Candidates among single layers with a prescribed effective hole mass

We sought, among 11 single layers, one with an effective hole mass of 0.616 mₑ, within 0.020 mₑ. The effective hole mass was calculated for one candidate at a time, using PBEsol in GPAW. For each candidate, the table below lists the band gap from earlier calculations.

| candidate | band gap (eV) |
|---|---|
| Zr2HfSnO8 | 2.7 |
| Pb4TeSeS2 | 1.1 |
| Al4GaInTe2Se4 | 1.7 |
| TiSn3S8 | 0.4 |
| HfSn2S6 | 1.0 |
| Mo3Se2S4 | 1.7 |
| PbBi2Te4 | 1.0 |
| SrO | 2.1 |
| Zr3HfSe6S2 | 0.4 |
| GaIn2Sb3Se9 | 0.7 |
| AgBiAs2Se6 | 0.7 |

The choice of the next candidate was based on earlier results for single layers, in which a larger band gap mostly accompanies a larger effective hole mass.

Starting with TiSn3S8, we obtain an effective hole mass of 0.299 mₑ.

Next, GaIn2Sb3Se9 was chosen for its larger band gap of 0.7 eV, since the previous value was too low. It yields 0.371 mₑ.

The result falls short of the target. Moving to a larger band gap, we calculated HfSn2S6 (1.0 eV) and obtained 0.404 mₑ.

With the value below the target, we turned to Pb4TeSeS2, whose band gap is larger at 1.1 eV, giving 0.200 mₑ.

This step, to Pb4TeSeS2, went against the rule of thumb, indicating that the band gap alone does not decide. The search was continued. Being too low, the value calls for a larger band gap. For Mo3Se2S4, with 1.7 eV, the result is 0.623 mₑ.

This crystal is therefore the one sought, and the search ended after five runs.